A search among point defects in crystals that contain titanium for a chosen defect formation energy

In this section I look among 9 point defects in crystals that contain titanium for one whose defect formation energy is 2.63 eV, to within 0.30 eV. Each candidate was calculated in turn with r2SCAN, using VASP. The table below gives the outward shift of the neighbours for each candidate, as obtained in earlier calculations.

```
candidate  crystal structure                                              defect  mean outward shift of neighbours (Å)
TiSi4C5                   Cm          Si vacancy (site 4 of 4), cell of 29 atoms                                  0.24
Hf2TiC2N                I4mm  Hf vacancy (next to 5 C and 1 N), cell of 29 atoms                                  0.07
TiAl3                   Cmmm                        Ti vacancy, cell of 35 atoms                                 -0.03
TiTaWN3                 P3m1  N vacancy (next to 3 Ta and 3 W), cell of 23 atoms                                 -0.01
Ti2TaNbC4                R3m   Nb-on-Ti antisite (site 2 of 2), cell of 32 atoms                                  0.02
TiMoN2                  Pmm2                 Mo-on-Ti antisite, cell of 32 atoms                                  0.00
TiS                  WC type                         S vacancy, cell of 35 atoms                                  0.01
Ti3Ir                  Pm-3n                 Ir-on-Ti antisite, cell of 32 atoms                                 -0.02
TiSiC2                  P3m1           C vacancy (site 3 of 6), cell of 35 atoms                                  0.18
```

Earlier results for point defects in crystals that contain titanium show that those with a larger outward shift of the neighbours mostly have a higher defect formation energy. I use this to guide the choice of the next candidate.

For the Ti vacancy in TiAl3, the first candidate, I obtain 1.78 eV. As the value is too low, I went on to the Mo-on-Ti antisite in TiMoN2, whose outward shift of the neighbours of 0.00 Å is larger. The calculation gives 2.57 eV. The search is over: this is the crystal that meets the target of 2.63 eV.